# Density of Sr2ZnMoO6 (Fm-3m) as a function of strain along [001] under uniaxial stress

At which strain along [001] under uniaxial stress does Sr2ZnMoO6 (Fm-3m) reach a density of 6.037 g/cm³, to within 0.004 g/cm³? This is settled by LDA calculations run in GPAW 26.7.0. Runs can be done at -2, -1, 0, +1 and +2 % only.

First run at 0 %: 6.060 g/cm³. Current result is too high, and stretching a crystal usually lowers its density. That points to +1 %, which comes out at 6.038 g/cm³. +1 % gives 6.038 g/cm³, which meets the target of 6.037 g/cm³. That ends the search, after two runs.